### Finding a crystal with a wanted density of states near the Fermi level among crystals that contain tellurium

Among 10 crystals that contain tellurium, which reaches a density of states near the Fermi level of 0.22 states/eV per atom to within 0.02 states/eV per atom? Calculations with FLEUR at the PBE level, one crystal at a time, decide it. Relaxation of the structures was done earlier with LDA.

Candidates and their mean atomic mass, known beforehand:

| candidate | structure | mean atomic mass (u) |
|---|---|---|
| Zn2TeSe | R-3m | 84 |
| HgCdTe2 | P4/mmm | 142 |
| Bi4Te3S3 | Immm | 131 |
| Cd5Te3Se2 | R-3m | 110 |
| Zn3TeC | Pmmm | 67 |
| InBiTeO2 | I4mm | 97 |
| Hg3TeS2 | I4/mmm | 132 |
| SrNbTeO2 | P4/mmm | 68 |
| Sb4Te3S3 | Immm | 97 |
| SmTe | NiAs type | 139 |

Earlier results show that, for crystals that contain tellurium, the density of states near the Fermi level is mostly higher when the mean atomic mass is higher. This guides which candidate comes next. First up is Sb4Te3S3: 0.60 states/eV per atom. Since the value is too high, we pick Zn2TeSe with its lower mean atomic mass (84 u) and obtain 0.30 states/eV per atom. Too high. Next is SrNbTeO2, with the lower mean atomic mass of 68 u, giving 0.41 states/eV per atom. The result for SrNbTeO2 moved away from the target, against the rule of thumb, so the mean atomic mass is not all that counts. The search continues. Since the value is too high, we pick Zn3TeC with its lower mean atomic mass (67 u) and obtain 0.21 states/eV per atom. That is within tolerance. This crystal is the one looked for, and the search ends.